Candidate by candidate, PBEsol calculations in GPAW 26.7.0 test 11 crystals of space group P-43m that contain tin for a shear modulus within 3.0 GPa of 32.0 GPa. From earlier calculations, the mean nearest-neighbour distance of each candidate is known. The values are as follows.

<table>
<tr><th>candidate</th><th>mean nearest-neighbour distance (Å)</th></tr>
<tr><td>Hf4Ni4GeSn3</td><td>2.574</td></tr>
<tr><td>SiGe4Sn3</td><td>2.520</td></tr>
<tr><td>ZrTi3Ni4Sn4</td><td>2.552</td></tr>
<tr><td>K4SnS4</td><td>2.753</td></tr>
<tr><td>Si3Sn5</td><td>2.635</td></tr>
<tr><td>ZrSn3C4</td><td>2.179</td></tr>
<tr><td>Ge7Sn</td><td>2.497</td></tr>
<tr><td>Hf4Ni4Ge3Sn</td><td>2.524</td></tr>
<tr><td>Rb4SnS4</td><td>2.816</td></tr>
<tr><td>Ge5Sn3</td><td>2.555</td></tr>
<tr><td>Cs4SnS4</td><td>2.888</td></tr>
</table>

Earlier results for crystals of space group P-43m that contain tin show that those with a larger mean nearest-neighbour distance mostly have a lower shear modulus. This trend guides the choice of candidates.

For Ge7Sn, the first candidate, the calculation returns 40.8 GPa. To bring the value down, we try Ge5Sn3, with a mean nearest-neighbour distance of 2.555 Å, which is larger. It returns 33.7 GPa. This crystal fits the target, and the search finishes after two runs.